Selection of crystals of space group P6_3mc by effective electron mass

Which of 11 crystals of space group P6_3mc has an effective electron mass of 0.30 mₑ, to within 0.02 mₑ? To answer this, the effective electron mass is calculated for individual candidates in turn, using LDA in Quantum ESPRESSO 7.5.

Values of the minimum direct gap from earlier calculations are available for all candidates and are tabulated below.

| candidate | minimum direct gap (eV) |
|---|---|
| MoTeSe | 1.319 |
| ZrTiC2 | 0.507 |
| TiGeC2 | 1.219 |
| HfTiC2 | 0.519 |
| K2SeO | 0.804 |
| H4NF | 6.381 |
| HfSiC2 | 1.001 |
| HfGeO4 | 4.613 |
| K5AuAsP | 0.619 |
| TiGeO4 | 4.510 |
| ZrSiC2 | 0.605 |

Previous results for crystals of space group P6_3mc suggest that a larger minimum direct gap is mostly accompanied by a larger effective electron mass. The next candidate is chosen on this basis.

1. The initial candidate is TiGeO4, which gives 4.04 mₑ.
2. With the result too high, a candidate with a smaller minimum direct gap is selected, namely ZrTiC2 at 0.507 eV. It yields 0.28 mₑ.

This crystal meets the target of 0.30 mₑ within the tolerance and is the one sought.